## Setting the mean nearest-neighbour distance of CoNiB2 (Amm2) by varying the biaxial strain in the (001) plane

Our question concerns CoNiB2 (Amm2): which biaxial strain in the (001) plane yields a mean nearest-neighbour distance of 1.918 Å within 0.001 Å? We proceed by running PET-MAD-S 1.6 calculations in UPET 0.3.1. Since calculations could be done at -3, -1.5, 0, +1.5 and +3 % only, the question must be answered among these values.

A first calculation at +1.5 % yields 1.920 Å.

The result lies above the target, and the direction is not yet known, so we add a run at +3 %. It gives 1.918 Å.

The result is therefore acceptable and no further runs are needed.